At which pressure does the volume per atom of CsLiBrCl (R3m) reach 29.432 Å³, within 0.100 Å³? This section answers the question with PBE calculations in VASP 6.6.1. Calculations are available only at 0, 0.5, 1 and 1.5 GPa.

At 0 GPa, the starting point, the value is 31.108 Å³. So far the value is too high. It is known that pressure lowers the volume per atom. The next run accordingly used 1 GPa and obtained 29.379 Å³. This lies within the tolerance, and the search ends after two runs.